Which of the 11 crystals that contain cadmium has a maximum atomic spin moment of 2.607 μB? A result within 0.070 μB is accepted, and the maximum atomic spin moment is obtained for each candidate separately from PBEsol calculations in Quantum ESPRESSO 7.5.

The mean nearest-neighbour distance of each candidate is known from earlier calculations and is listed in the table below.

| candidate | mean nearest-neighbour distance (Å) |
|---|---|
| MnCdGeO4 (Imma) | 1.98 |
| Sr2CdFeO4 (I4/mmm) | 2.11 |
| Mn2ZnCdTe4 (Cm) | 2.68 |
| Mn2CdNi4Si (R-3m) | 2.38 |
| CdFeTeS (Pmmm) | 2.70 |
| Mn2CdGeO6 (P-3m1) | 1.93 |
| MnCdSe2 (C2/m) | 2.71 |
| MnCdTe2 (R3m) | 2.73 |
| Mg2Cd3Co3O8 (Pm) | 1.98 |
| V2CdSnO6 (R3) | 1.94 |
| MnCdTeSe (R3m) | 2.62 |

For crystals that contain cadmium, earlier results indicate that the maximum atomic spin moment is mostly larger where the mean nearest-neighbour distance is larger. This trend is used in choosing the next candidate.

A first calculation is made for Mn2ZnCdTe4, giving 4.259 μB. The value lies above the target. A candidate with a smaller mean nearest-neighbour distance is therefore needed, and Sr2CdFeO4, with 2.11 Å, is calculated, giving 2.571 μB. This result is within the tolerance of the target, so the search among the crystals is complete.